HfSi (Pnma): locating the biaxial strain in the plane normal to [001] that yields a chosen volume per atom

Using PBEsol in the unnamed plane-wave code, runs on HfSi (Pnma) are made at several values of biaxial strain in the plane normal to [001] until the volume per atom comes to 17.2 Å³, within 0.1 Å³. The accessible settings are limited to -2.92, -2.01, 0 and +2.27 %, and the answer is therefore confined to these values.

The initial run at 0 % returned 16.7 Å³. Given that stretching a crystal usually gives it more volume, a value that is too low indicates on which side the next setting should lie. Accordingly, +2.27 % was chosen and gave 17.2 Å³. The target is thus met within the tolerance, and the search concludes.